The task is to find which of 9 films with (110) faces has an ionisation energy of 5.65 eV, within 0.06 eV. We shall calculate the ionisation energy with PBEsol in PySCF, taking one candidate after another. These calculations start from crystal structures that had been relaxed with another method, namely PBE. From earlier calculations we already know the band gap of each candidate:

```json
[
  {"candidate": "TiSnS4(110)", "crystal structure": "Imma", "film": "10.2 Å", "band gap (eV)": 0.788},
  {"candidate": "AlAs(110)", "crystal structure": "zinc blende", "film": "6.1 Å", "band gap (eV)": 0.232},
  {"candidate": "InSb(110)", "crystal structure": "zinc blende", "film": "9.4 Å", "band gap (eV)": 0.654},
  {"candidate": "AlCuTe2(110)", "crystal structure": "I-42d", "film": "8.6 Å", "band gap (eV)": 0.950},
  {"candidate": "AlP(110)", "crystal structure": "zinc blende", "film": "5.8 Å", "band gap (eV)": 0.315},
  {"candidate": "CdSe(110)", "crystal structure": "zinc blende", "film": "6.6 Å", "band gap (eV)": 1.470},
  {"candidate": "Al5Sb2As3(110)", "crystal structure": "–", "film": "10 Å, Sb at the surface", "band gap (eV)": 0.214},
  {"candidate": "BaTe(110)", "crystal structure": "rock salt", "film": "7.5 Å", "band gap (eV)": 0.591},
  {"candidate": "CdS(110)", "crystal structure": "zinc blende", "film": "8.4 Å", "band gap (eV)": 1.613}
]
```

Among films with (110) faces, a larger band gap has mostly gone with a higher ionisation energy in earlier results, and this helps us decide what to try next.

The search starts with AlP(110), for which we obtain 5.58 eV. Too low. Following the rule of thumb, we move to a larger band gap and try InSb(110) (0.654 eV), which gives 4.52 eV. This time the rule of thumb fails: InSb(110) is further from the target than before. So band gap is not all that counts, and we keep going. We are below the target, so we go to CdSe(110), whose band gap is larger at 1.470 eV. This gives 5.62 eV. That falls within the tolerance, so the search among the crystals is complete.